### Search among crystals of three elements for a set band gap

We search 13 crystals of three elements for a band gap of 1.64 eV, allowing 0.10 eV. The band gap of each candidate is computed separately with PBEsol0 in VASP 6.6.1. The crystal structures had been relaxed with PBE+D3(BJ) before these calculations. The known mean atomic mass of all candidates is listed in the following table.

```
candidate  structure  mean atomic mass (u)
Al2SeS         P-6m2                 41.25
BiSbS3        P2_1/m                 85.38
TaGaCl8           P2                 53.43
BiSb3Te6          Pm                133.99
TaAlCl8           P2                 49.15
ScTaCl8           P2                 50.95
HfSeS          P-3m1                 96.51
TaInCl8           P2                 57.94
Al4SeS3         P3m1                 35.38
TiSnS4         P-3m1                 49.14
Sb4Te3Se3         Pm                110.68
MoAsBr           R3m                 83.59
CdSnO2          P4mm                 65.78
```

The choice is guided by earlier results for crystals of three elements: where the mean atomic mass is higher, the band gap is mostly smaller.

We begin with Al4SeS3, which gives 2.59 eV. Too high. The next choice is TaGaCl8, whose mean atomic mass of 53.43 u is higher, and its result is 4.65 eV. With TaGaCl8, the result moved away from the target despite its mean atomic mass. The mean atomic mass is therefore not all that counts, and we continue. To bring the value down, the next candidate has a higher mean atomic mass. This is Sb4Te3Se3 at 110.68 u, giving 1.29 eV. A straight line through the last two results puts the target at a mean atomic mass of about 104.72 u. Of the remaining candidates, HfSeS comes nearest (96.51 u), and it gives 1.43 eV. The straight line through the last two results reaches the target at a mean atomic mass of about 75.25 u. Next is MoAsBr, whose mean atomic mass of 83.59 u is nearest, and the result is 1.60 eV. This crystal falls within the tolerance and is therefore the match. The search took five runs.